## Identification of a crystal with a target minimum optical phonon frequency among crystals that contain arsenic

Which of the 10 crystals that contain arsenic has a minimum optical phonon frequency of 61 cm⁻¹? A result within 2 cm⁻¹ is accepted, and the minimum optical phonon frequency is obtained for each candidate separately from MACE-MPA-0+D3(BJ) calculations in MACE.

The mean atomic mass of each candidate is already known and is listed below.

\begin{tabular}{lrr}
\hline
candidate & structure & mean atomic mass (u) \\
\hline
Al6SbAs2P3 & Cm & 43.87 \\
Si3As2O9 & P6\_3/m & 27.01 \\
CsCdAs3O6 & R3 & 51.46 \\
CuAsPCl & P3m1 & 51.22 \\
Ga6SbAsP4 & Cm & 61.58 \\
In5Sb2As3 & R3m & 104.24 \\
Al4AsP3 & Amm2 & 34.47 \\
Al4SbAs3 & P-43m & 56.81 \\
Cu6Hg3As4S12 & R3 & 66.70 \\
In4SbAsP2 & P-42m & 89.74 \\
\hline
\end{tabular}

Among crystals that contain arsenic, a higher mean atomic mass has mostly been found to go with a lower minimum optical phonon frequency. The choice of candidates is guided accordingly.

A first calculation is made for CuAsPCl, giving 33 cm⁻¹. As the result is too low, Si3As2O9 is taken next, its mean atomic mass of 27.01 u being lower. The calculation gives 64 cm⁻¹. Drawing a straight line through the two most recent results places the target near a mean atomic mass of 29.35 u. The candidate closest to this is Al4AsP3 (34.47 u), which yields 87 cm⁻¹. The rule of thumb is not followed by Al4AsP3, whose result lies further from the target. Factors other than the mean atomic mass must therefore play a part, and the search is continued. Since the result exceeds the target, the next candidate should have a higher mean atomic mass. Al6SbAs2P3 is chosen (43.87 u), and 61 cm⁻¹ is obtained. Since the target of 61 cm⁻¹ is met within the tolerance, this crystal is taken as the answer.